Among 12 crystals that contain gold, I searched for one whose maximum atomic spin moment is 7.15 μB to within 0.30 μB. Each candidate was calculated separately with PBE+U in VASP.

Earlier calculations provide the volume per atom for all candidates. I list them here.

| candidate | volume per atom (Å³) |
|---|---|
| V2Ni2Au2O11 (C2/m) | 12.54 |
| Gd2Zn3Au6 (R-3c) | 19.91 |
| VAgAu2O4 (C2/c) | 17.08 |
| CrAuSiO4 (Pnma) | 11.88 |
| Eu2AuPd3Si4 (P-4m2) | 18.70 |
| BaGdAl3Au (Fddd) | 25.36 |
| EuAuSiGe2 (Cmmm) | 21.96 |
| Sr3VAuO6 (R-3c) | 14.49 |
| NiAu10Pb3O12 (C2) | 15.69 |
| SrEu2Au2 (R-3) | 32.83 |
| EuNi2Au4 (C2/c) | 18.09 |
| Sr2CoAu2O6 (I4/mmm) | 13.81 |

Earlier results for crystals that contain gold link the two properties: a larger volume per atom mostly means a larger maximum atomic spin moment. I pick the candidate accordingly.

My first calculation was for EuAuSiGe2. It gave 6.72 μB. Since the value falls short of the target, I took BaGdAl3Au, whose volume per atom is larger at 25.36 Å³. The result was 6.96 μB. This is the crystal the search was meant to find, and no further candidates need checking.